We calculate the volume per atom of Al2GaBN4 (I-42m) with PBEsol in Quantum ESPRESSO at several values of the biaxial strain in the (100) plane until it equals 9.288 Å³ within 0.010 Å³. The available settings are -0.8, 0, +0.8 and +1.6 %, and no others.

A first run at 0 % yields 9.361 Å³.

Value too high. Since stretching a crystal usually gives it more volume, next: -0.8 %, giving 9.281 Å³. This is within the tolerance of the target, so the search ends.